One of 12 crystals that contain aluminium is wanted with a band gap of 3.654 eV, within 0.200 eV. Candidates are calculated one at a time with LDA, using ABINIT 10.8.3. The following table gives the known mean atomic mass for every candidate.

\begin{tabular}{lrr}
\hline
candidate & structure & mean atomic mass (u) \\
\hline
AlMo & Cmmm & 61 \\
Sc2AlIn3N6 & P31m & 45 \\
Al4Ag & I4/mmm & 43 \\
Zr2AlB6 & R-3m & 30 \\
TaAl & Cmmm & 104 \\
ScAl5N6 & R3 & 22 \\
TaAlSi2O8 & I-4m2 & 33 \\
Al2O3 & R3m & 20 \\
AlBN2 & P3m1 & 16 \\
Al2InSbP2 & I-4m2 & 59 \\
AlGa2As3 & P3m1 & 65 \\
NbAlO4 & Cmmm & 31 \\
\hline
\end{tabular}

Earlier results for crystals that contain aluminium offer a useful guide: among them, a higher mean atomic mass mostly goes with a smaller band gap. That pattern shapes the choice of which candidate to try. To start with, Sc2AlIn3N6 is calculated and gives 1.622 eV. The result falls short, which calls for a crystal with a lower mean atomic mass. The choice falls on Al2O3, at 20 u, and the calculation gives 4.342 eV. Being too high, the result points towards a higher mean atomic mass, so Zr2AlB6 is tried next. Its mean atomic mass is 30 u, and it yields 0.000 eV. A straight line through the last two results puts the target at a mean atomic mass of about 22 u. Of the crystals left, ScAl5N6 comes closest with 22 u, and it gives 3.776 eV. ScAl5N6 meets the target with 3.776 eV, after four runs.